We look for the share of Sr replaced by Ca at which SrSe (rock salt) has a Debye temperature of 274 K. A difference of 3 K is allowed. The runs use PET-OMAD-S in UPET 0.3.1. Only a fixed set of settings can be used. These are 0, 25, 75 and 100 %.

Our first calculation is at 75 %. It yields 305 K. We are above the target. To find the direction, we also run at 100 %. This gives 323 K. Fit a straight line to the last two points. It predicts the target at about 32 %. So we try 25 %, which gives 273 K. This meets the target. The search is over after three runs.